At which pressure does the density of MoTe2 (P6_3/mmc) come to 8.19 g/cm³, within 0.01 g/cm³? We answer this with LDA calculations in SIESTA. Calculations are available only at 0, 0.5, 1 and 1.5 GPa.

A first run at 0 GPa returns 8.03 g/cm³. It is known that pressure raises the density. As the result was too low, the search moved to 0.5 GPa and obtained 8.12 g/cm³. A straight line through the last two runs reaches the target at about 0.89 GPa. The nearest available setting, 1 GPa, gives 8.19 g/cm³. The result meets the target of 8.19 g/cm³ within the tolerance, ending the search after three runs.